We have 10 crystals of space group C2/m that contain nitrogen to choose from. We want one with a transverse speed of sound of 3.0 km/s, give or take 0.1 km/s. Each candidate is calculated in turn with PET-OMAD-S in UPET 0.3.1.

For each candidate we already know the mean atomic mass. The table lists it.

| candidate | mean atomic mass (u) |
|---|---|
| HfMoN2 | 75.6 |
| Sc3Ga2InN6 | 39.4 |
| Sc4AlN5 | 27.7 |
| Hf3Ta2N5 | 96.7 |
| YScAl2N4 | 30.5 |
| Y2Sc2AlN5 | 36.5 |
| Ta4Nb2N3 | 105.7 |
| Sc4InN5 | 36.5 |
| ScAlN2 | 25.0 |
| Al5GaN6 | 24.1 |

Earlier results for crystals of space group C2/m that contain nitrogen link the two properties the opposite way: a higher mean atomic mass mostly comes with a lower transverse speed of sound. This holds for crystals of space group C2/m that contain nitrogen, and we use it to guide the choice.

The first candidate is Al5GaN6. Its transverse speed of sound comes out as 6.5 km/s. We are above the target. So we look for a higher mean atomic mass. Ta4Nb2N3, at 105.7 u, gives 3.0 km/s. It meets the target within the tolerance. We have found our crystal.